Which of these 9 crystals that contain zinc has an effective hole mass of 0.17 mₑ, to within 0.03 mₑ? We work through them one at a time with WC in GPAW 26.7.0. The crystal structures were relaxed beforehand with PBE, not with the method used for these values.

Before starting, it helps to have the band gap of each candidate at hand. These values come from earlier calculations:

```
candidate    structure  band gap (eV)
ZnCdTe2            R3m            0.5
ZnPbSeS           P3m1            0.7
ZnSe          wurtzite            1.0
ZnGeCl6            R-3            1.3
CdZnS2            P3m1            1.1
MgZnSiGeO6          R3            3.3
Zn4Te3Se          P3m1            0.5
Mg3Zn2Be3S8       C2/m            1.0
ZnCd4HgS6           Cm            0.7
```

A useful guide for crystals that contain zinc: in earlier results, a larger band gap mostly came with a larger effective hole mass. We choose candidates with this in mind.

We start with ZnGeCl6, which gives 0.92 mₑ.

That is too high, so next we take a crystal with a smaller band gap: Zn4Te3Se, whose band gap is 0.5 eV. It gives 0.18 mₑ.

The result lies within the tolerance, so this crystal is the one we wanted.